At which strain along [100] under uniaxial stress does the volume per atom of PdPtSn8 (C222) reach 23.576 Å³, within 0.010 Å³? Calculations with PBEsol in GPAW 26.7.0 answer this. The calculations are limited to -1, 0, +1 and +2 %.

Starting at 0 %, we obtain 23.391 Å³. So far the result is too low, and stretching a crystal usually gives it more volume. The search therefore moves to +2 %, with 23.573 Å³. The target, 23.576 Å³, is met within tolerance, and the search ends.